**A numerical search through crystals of four elements for a wanted volume per atom**

I want to find, among 14 crystals of four elements, one with a volume per atom of 22.6 Å³, within 0.9 Å³. I compute the candidates one after another with HSE06 in VASP. I use the known mean atomic mass of each candidate, given in this table:

```
candidate   structure  mean atomic mass (u)
Ba4BiPO          I4mm                   115
CuAgBi2O4       P-6m2                    82
Al4GaSb3P2       Imm2                    60
Mg4ZnCdO6       P-3m1                    31
Cd2SnPbP4         I-4                    84
LiTa2AgO6          R3                    57
Zn2AlPN4          I-4                    31
AlCdAgTe3          Cm                   105
InCd2AgSe4      I-42m                    95
CuAgSb2S4      Pmn2_1                    68
BaSrSnO4       Cmc2_1                    58
ZnAg2SiTe4        I-4                   102
Ba2TiSnO6       Fm-3m                    54
Ba2ZrTiO6       Fm-3m                    51
```

Among crystals of four elements, a higher mean atomic mass has mostly gone with a larger volume per atom in earlier results. I let this guide my choice.

I start with Zn2AlPN4. Its volume per atom comes out as 10.4 Å³. With the result below the target, I go to a higher mean atomic mass and calculate CuAgSb2S4 (68 u). It gives 22.5 Å³. The result is close enough to 22.6 Å³, so this crystal is my answer.